Share of Te replaced by S as a control parameter for the density of Zn4Te3Se (P-43m)

The density of Zn4Te3Se (P-43m) was calculated with LAMMPS at the Stillinger-Weber level for several values of the share of Te replaced by S, until a value of 5.22 g/cm³ was reached within 0.06 g/cm³. Only the settings 0, 33.3, 66.7 and 100 % could be sampled in the calculations.

A first run at 100 % gave 4.36 g/cm³.

The first run was performed at an end of the range of settings and fell short of the target. The remaining candidates therefore lay on one side only, and the calculation was repeated with 33.3 %, giving 5.23 g/cm³.

This is within the tolerance, and the search was therefore ended.